## Screening crystals of space group C2/m for a set value of formation energy

Which of 13 crystals of space group C2/m has a formation energy of −0.7890 eV/atom, within 0.0700 eV/atom? We calculate the formation energy for one candidate at a time, with PBEsol in VASP 6.6.1. The mean nearest-neighbour distance of each candidate is known from earlier calculations:

```
candidate	mean nearest-neighbour distance (Å)
Ti2Cr2C3	1.9775
Ta4Co7Ag	2.4550
ZrTaNb4N6	2.1787
AgSbO2	2.0568
GaIn3Cu4O8	1.9024
MnSbS2Br	2.5224
ZnBeO2	1.6618
FeNi3	2.4576
FeCo3	2.4405
Al3InO6	1.8348
AlInS3	2.3966
Mo2As3	2.5047
Ni2PtRh2Ru	2.5872
```

The choice is guided by earlier results for crystals of space group C2/m: there, a larger mean nearest-neighbour distance mostly means a higher formation energy.

Mo2As3 comes first and gives −0.3165 eV/atom. The result is above the target, so the next candidate has a smaller mean nearest-neighbour distance. AlInS3, at 2.3966 Å, gives −0.7878 eV/atom. With the target, −0.7890 eV/atom, met, this is the crystal sought. The search ends after two runs.